Density of crystals that contain aluminium and selection of a candidate

For 14 crystals that contain aluminium, the task is to find one whose density equals 5.28 g/cm³ within 0.10 g/cm³, by calculating the density of single candidates in MACE with MACE-MPA-0. Known values of the mean atomic mass for all candidates are given in the following table.

```
candidate	structure	mean atomic mass (u)
Al3InAs4	I4/mmm	61.93
Al2NiCu2Ag	P4mm	57.94
Al7Rh3WMo	P312	64.78
TiNbAl2Co8	R3m	55.52
TaAlO4	Pbcn	45.32
TiAl2	P-3m1	33.94
Al3CoNiRu	P4mm	49.94
Al3B3Bi2SbAs3	Cm	73.16
SrHfAl2O6	R32	41.61
AlGa3O6	Cm	33.21
La3Al2CoO9	P4/mmm	44.91
La2AlGaO6	R-3	47.05
AlRuBi2O6	R-3m	64.20
TaAlAgRu	F-43m	104.22
```

In earlier results for crystals that contain aluminium, the mean atomic mass and the density mostly rise together: a higher mean atomic mass goes with a higher density. This trend is used in selecting the next candidate.

La3Al2CoO9 was calculated first and yielded 6.62 g/cm³. To bring the value down, the search moved to a lower mean atomic mass: AlGa3O6, with 33.21 u, gave 5.23 g/cm³. The target of 5.28 g/cm³ is thereby met within the tolerance, and this crystal is identified as the one sought.